Here we search 11 crystals of space group Imm2 for a mean nearest-neighbour distance of 2.3825 Å, to within 0.0300 Å. Each candidate is calculated in turn with PBEsol, using VASP 6.6.1.

Here is the mean atomic mass of every candidate, which is known beforehand.

| candidate | mean atomic mass (u) |
|---|---|
| Zn6CdO7 | 44.0 |
| SiGe | 50.4 |
| Al2Ga3Sb4As | 82.5 |
| HfTi2VO8 | 37.8 |
| Sc8Te3Se5 | 71.1 |
| MgCd2SeS2 | 65.4 |
| Li2SnTe3 | 85.9 |
| Hf2SeS | 117.0 |
| Ta2CrCN2 | 75.7 |
| Ti3GeO4 | 35.0 |
| Be4PbSe4S | 59.1 |

Earlier results for crystals of space group Imm2 show that those with a higher mean atomic mass mostly have a larger mean nearest-neighbour distance, which helps guide the choice.

The first candidate is Al2Ga3Sb4As, with a mean nearest-neighbour distance of 2.6024 Å. Too high, so the next pick has a lower mean atomic mass. That is MgCd2SeS2, at 65.4 u, and it comes out at 2.4893 Å. By a straight line through the two latest points, the target corresponds to a mean atomic mass of about 49.3 u. We pick SiGe, at 50.4 u, and get 2.3776 Å. This crystal fits the target, and the search ends here.